Which of 10 point defects in crystals that contain selenium has a change in volume per atom of −1.95 %, within 0.10 %? We calculated the change in volume per atom for one candidate at a time with PBE+D3(BJ) in GPAW.

The table gives the distance to the site's neighbours of each candidate, taken from earlier calculations.

```
candidate   crystal structure                      defect  mean distance to neighbours (Å)
Ga4Se3S                  P3m1  Fe-doped, cell of 48 atoms                            2.308
In4TeSe2S                P3m1  Pb-doped, cell of 32 atoms                            2.878
NbMo3SeS7                P3m1  Sb-doped, cell of 36 atoms                            2.940
AlAsSe2S2                 P-4  Ge-doped, cell of 24 atoms                            2.321
W3MoSe4S4               P-6m2                       25% P                            2.417
GeSn4Se5S5               P3m1                      25% Bi                            2.831
WSnSe2S2                 P3m1  Mo-doped, cell of 24 atoms                            2.523
W2Mo2Se3S5               P3m1  Cl-doped, cell of 36 atoms                            2.507
WMoSe2S2                P-6m2  Br-doped, cell of 24 atoms                            2.647
SnSeS                    C2/m                      25% Nb                            2.565
```

Among earlier results for point defects in crystals that contain selenium, those with a larger distance to the site's neighbours mostly have a larger change in volume per atom, which guides the choice here.

We began with Pb-doped In4TeSe2S, which gives 1.29 %. The result is above the target, so we moved to W3MoSe4S4 with 25% P, whose distance to the site's neighbours is smaller at 2.417 Å. It gives −2.00 %. This is the crystal sought, so the search ends here.